Solution sheet: strain along [11-20] under uniaxial stress and the mean nearest-neighbour distance of Y3AlO6 (R3)

The target is a mean nearest-neighbour distance of 2.032 Å for Y3AlO6 (R3), within 0.001 Å. The setting to vary is the strain along [11-20] under uniaxial stress. Each run uses PET-MAD-S 1.6 in UPET. We can run the calculation at -3.6, -2.4, -1.2 and 0 % only.

First run: −3.6 %. Result: 2.023 Å. The value so far is too low. We know that stretching a crystal usually moves its atoms apart. So the next setting is −2.4 %. It gives 2.027 Å. Draw a straight line through the last two results. It meets the target near −0.9 %. So the next run is at −1.2 %, which gives 2.032 Å. That is close enough. The search took three runs.